The target was a strain normal to the plane of 0.29 % for GaN (wurtzite), within 0.07 %, reached by varying the biaxial strain in the (0001) plane. The calculations used PET-OMat-S+D3(BJ) in UPET. Runs were possible only at -1.6, -0.8, +0.8 and +1.6 %.

A first calculation at -1.6 % returned 0.65 %. It is known that a crystal that is stretched in a plane usually gets thinner across it. Because the current value was too high, -0.8 % was chosen next. It gave 0.32 %. The tolerance was met at this point, and the search for 0.29 % was complete.